Among 8 films that contain germanium, I am looking for one with an ionisation energy of 8.121 eV, within 0.100 eV. I calculate the ionisation energy one candidate at a time with WC in SIESTA 5.4.2.

I start from earlier calculations, which give the mean nearest-neighbour distance for every candidate:

<table>
<tr><th>candidate</th><th>crystal structure</th><th>film</th><th>mean nearest-neighbour distance (Å)</th></tr>
<tr><td>GeO2(0001)</td><td>P3_121</td><td>5.6 Å</td><td>1.7241</td></tr>
<tr><td>Ge4SnTe4S(11-20)</td><td>R3m</td><td>8.4 Å</td><td>2.7299</td></tr>
<tr><td>Mg3Ge2O5(001)</td><td>–</td><td>10 Å, Ge at the surface</td><td>2.0760</td></tr>
<tr><td>ZnCu2GeSe2S2(010)</td><td>Pmn2_1</td><td>13.2 Å</td><td>2.2950</td></tr>
<tr><td>MgGeSb2(11-20)</td><td>P3m1</td><td>8.9 Å</td><td>2.6660</td></tr>
<tr><td>GeSnTe2(110)</td><td>P4/mmm</td><td>6.1 Å</td><td>2.8262</td></tr>
<tr><td>GeSnO4(100)</td><td>Cmmm</td><td>6.5 Å</td><td>1.9184</td></tr>
<tr><td>Si2GeC(11-20)</td><td>P3m1</td><td>6.8 Å</td><td>2.0091</td></tr>
</table>

I used a trend from earlier results for films that contain germanium. Those with a larger mean nearest-neighbour distance mostly have a lower ionisation energy.

The first candidate is Si2GeC(11-20), with an ionisation energy of 4.386 eV.

The value is below the target. I therefore chose GeO2(0001), with its smaller mean nearest-neighbour distance of 1.7241 Å, and got 8.124 eV.

I therefore ended the search here, since this is the crystal I set out to find.